Screening crystals that contain sulfur by effective hole mass

The question is which of 9 crystals that contain sulfur has an effective hole mass of 1.16 mₑ, within 0.01 mₑ. The effective hole mass is calculated for one candidate at a time with SCAN+rVV10 in VASP. All structures had first been relaxed using r2SCAN.

The band gap of each candidate is known from earlier calculations and is listed below.

\begin{tabular}{lr}
\hline
candidate & band gap (eV) \\
\hline
Ca2AgAu3Si2S8 (P2) & 1.2 \\
CaAg2SiS4 (I222) & 0.8 \\
ZnIn4P4S (R3m) & 0.9 \\
CaAu2SiS4 (I222) & 1.4 \\
CuSiAsS (R3m) & 0.4 \\
Ca2Ag3AuSi2S8 (P2) & 1.5 \\
Zn3Ga3Sb2AsS3 (Cm) & 0.5 \\
CaAgAuSiS4 (C2) & 1.0 \\
Zn3Ga3SbAs2S3 (Cm) & 0.9 \\
\hline
\end{tabular}

For crystals that contain sulfur, earlier results suggest that a larger band gap mostly goes with a larger effective hole mass, and the choice of candidates follows this.

Ca2AgAu3Si2S8 is calculated first and gives 0.52 mₑ. Below target. The next choice is Ca2Ag3AuSi2S8, with a larger band gap of 1.5 eV, giving 1.16 mₑ. This is the crystal that was looked for, so the search ends here.